The aim is to find, among 12 crystals that contain oxygen, a crystal whose volume per atom equals 12.18 Å³ to within 0.20 Å³. Candidates are evaluated successively by MACE-MPA-0 calculations with MACE.

The candidates and their known mean atomic mass are listed as follows.

```
candidate      structure  mean atomic mass (u)
HfTiV2O8              Cm                  38.0
ScAl3O6            P-3m1                  22.2
Al3GaO6              R32                  24.7
CdSi2GeO7             C2                  32.1
Sr4Ti2NbSnO12     I4/mmm                  42.5
Sr3CaO4            Pm-3m                  45.9
AgSbO3               R-3                  55.5
SrZr2PbO6           I4mm                  57.3
Zr4Hf2TiNbO16       Imm2                  46.6
ZrTiN2O               Cm                  36.6
KHf2RuO6            C2/m                  59.3
Zr4H7O             P-43m                  32.3
```

The choice of the next candidate is informed by earlier results for crystals that contain oxygen, in which the volume per atom tends to be larger where the mean atomic mass is higher.

For the first candidate, Sr3CaO4, the calculation yields 16.78 Å³.

The value lies above the target. The next candidate, ScAl3O6, has a lower mean atomic mass of 22.2 u and gives 9.97 Å³.

From a straight line through the last two results, a mean atomic mass of about 29.9 u is expected to meet the target. The remaining candidate nearest to this is CdSi2GeO7, at 32.1 u, giving 11.28 Å³.

Drawing a straight line through the last two points, the target corresponds to a mean atomic mass near 38.9 u. Of those left, HfTiV2O8 is closest at 38.0 u, and its result is 12.85 Å³.

A linear estimate places the target at a mean atomic mass of about 35.5 u. Among the candidates still available, ZrTiN2O (36.6 u) lies nearest and returns 11.35 Å³.

The search ends without a crystal meeting the target of 12.18 Å³. Given the computed values and the selection rule, a suitable crystal should have a mean atomic mass in the range 36.6 u to 38.0 u, yet no untried candidate lies in that range. The nearest value, 12.85 Å³, was obtained for HfTiV2O8.